### Matching the mean nearest-neighbour distance of TiTaSi2 (Pm) to a goal through the pressure

The question here is at which pressure the mean nearest-neighbour distance of TiTaSi2 (Pm) reaches 2.5436 Å, within 0.0010 Å. We answer it with r2SCAN calculations in VASP. The available settings are limited to 0, 2.5, 5 and 7.5 GPa.

The first calculation is done at 2.5 GPa. It comes out at 2.5612 Å. Our current value is too high, and pressure usually brings the atoms closer together. The search therefore moves to 5 GPa, which gives 2.5520 Å.

A linear estimate from the last two runs points to about 7.3 GPa. The nearest setting we can use is 7.5 GPa, and it gives 2.5432 Å. That is within the tolerance, so the search ends here.